### Finding the strain along [0001] under uniaxial stress that gives ScAl2BiO6 (R3) a target effective electron mass

We looked for the strain along [0001] under uniaxial stress that brings the effective electron mass of ScAl2BiO6 (R3) to 0.773 mₑ (tolerance 0.006 mₑ), calculating with mBJ in VASP. Relaxation of the structures had been done with PBE ahead of these runs. The settings open to us are limited to -1.6, -0.8, 0, +0.8 and +1.6 %.

We started at 0 %, which gives 0.742 mₑ. Too low, but a single run gives no direction, so we added a run at -1.6 %. It gives 0.689 mₑ.

Drawing a straight line through the last two results suggests about +0.94 %. The nearest setting we can use is +0.8 %, giving 0.770 mₑ. So +0.8 % is the answer, with 0.770 mₑ, found in three runs.